### Searching crystals of space group C2/m that contain carbon for a wanted density

Problem: which of 16 crystals of space group C2/m that contain carbon has a density of 13.56 g/cm³, to within 0.40 g/cm³? We calculate the density with PBEsol in VASP, one candidate at a time.

The following table gives the known mean atomic mass of each candidate.

| candidate | mean atomic mass (u) |
|---|---|
| ZrNbW2C4 | 75.0 |
| Si3C2 | 21.7 |
| TiTaV2C4 | 47.3 |
| Cr2Al2C3 | 27.7 |
| Ta3V2CrC6 | 64.1 |
| Hf8C3N3 | 107.6 |
| Ta6MnCoC8 | 81.0 |
| Y2C3N6 | 27.1 |
| Ta6CN2 | 125.1 |
| Zr2Hf5C7 | 82.8 |
| TaWSiC | 101.2 |
| ZrHfMo2C4 | 63.7 |
| TiNb4CN4 | 48.8 |
| TaNb4C5 | 61.3 |
| Ca2CdC3N6 | 26.1 |
| Ti2Cr2C3 | 33.7 |

Earlier results for crystals of space group C2/m that contain carbon show that those with a higher mean atomic mass mostly have a higher density. We use this to decide which candidate to try next.

The first candidate is TiNb4CN4, and its density comes out as 7.79 g/cm³.

As the value falls short of the target, the next candidate is chosen with a higher mean atomic mass. This is Zr2Hf5C7 (82.8 u), which yields 11.12 g/cm³.

Drawing a straight line through the last two results, we expect the target at a mean atomic mass of roughly 107.7 u. We take Hf8C3N3 (107.6 u) and obtain 13.32 g/cm³.

This is the crystal that meets the target of 13.56 g/cm³, so the search is complete.